Ionisation energy of films that contain sulfur: selection of a candidate

Which of 9 films that contain sulfur has an ionisation energy of 4.7 eV, within 0.1 eV? Candidates are calculated one at a time with r2SCAN in VASP 6.6.1. Earlier calculations provide the mean nearest-neighbour distance for all candidates, as listed below.

```
candidate       crystal structure    film  mean nearest-neighbour distance (Å)
Pb2SeS(100)                P4/nmm   8.5 Å                                2.796
Ca3SeS2(11-20)              P-6m2   4.0 Å                                2.678
K4HfCS6(010)                 Imm2  11.3 Å                                2.378
Pb5SeS4(100)                 C2/m  12.3 Å                                2.777
ZnHgS2(11-20)                 R3m   5.9 Å                                2.328
HgS(110)              zinc blende  16.7 Å                                2.503
K2S(111)             antifluorite  17.0 Å                                3.205
Zn2CdSeS2(100)              I-4m2   9.9 Å                                2.365
MgCdS2(11-20)                R-3m  11.4 Å                                2.529
```

The choice was guided by earlier results for films that contain sulfur, in which a larger mean nearest-neighbour distance mostly comes with a lower ionisation energy.

The search begins with Zn2CdSeS2(100), which gives 6.0 eV.

The value exceeds the target. Next is Pb2SeS(100), whose mean nearest-neighbour distance is larger, at 2.796 Å. The result is 4.7 eV.

The search ends here, as this crystal fits the target. In total, two runs were made.